The aim is to find the pressure at which the density of CrReS6 (P4/m) reaches 5.3 g/cm³, within 0.1 g/cm³. This is determined from PBEsol calculations in VASP. Results can be obtained for 0, 5, 10 and 20 GPa, and for no setting in between or beyond.

At 0 GPa, the first calculation gives 4.7 g/cm³. The next run uses 5 GPa and gives 4.9 g/cm³. It was chosen because the value so far is too low and pressure raises the density. The last step went the right way but not far enough, so the next run is at 10 GPa. It gives 5.1 g/cm³. The change was in the right direction but too small. A run further on, at 20 GPa, gives 5.3 g/cm³. This is within the tolerance, and the search ends here.